The pressure is sought at which the mean nearest-neighbour distance of Ag (fcc) comes to 2.89 Å, to within 0.01 Å. Runs use PBE with VASP 6.6.1. The answer is limited to the computed settings, which are 0, 2.5, 5 and 7.5 GPa.

Starting at 0 GPa, the run gives 2.93 Å.

The current result is too high, and pressure usually brings the atoms closer together. The search therefore moves to 2.5 GPa. This gives 2.91 Å.

The last two results, joined by a straight line, point to about 5.0 GPa. At 5 GPa, the nearest setting, the result is 2.89 Å.

With this run the target of 2.89 Å is reached within the tolerance, after three runs in all.